Target: a minimum direct gap of 1.161 eV for Si (diamond), within 0.030 eV. The setting to vary is the thickness of a hydrogen-capped film with (001) faces. All runs use LDA in SIESTA 5.4.2. Settings are fixed in advance. They are 5.4, 6.8, 8.2 and 9.5 Å, and runs are possible at these only.

A first calculation at 5.4 Å gives 1.827 eV. Run one sat at the edge of the available settings. It came out too high. The remaining candidates all lie on one side. Next is 8.2 Å. Its value is 1.332 eV. Right direction, too small a step. The search continues at 9.5 Å. It gives 1.164 eV. The target is met. The search ends here, after three runs.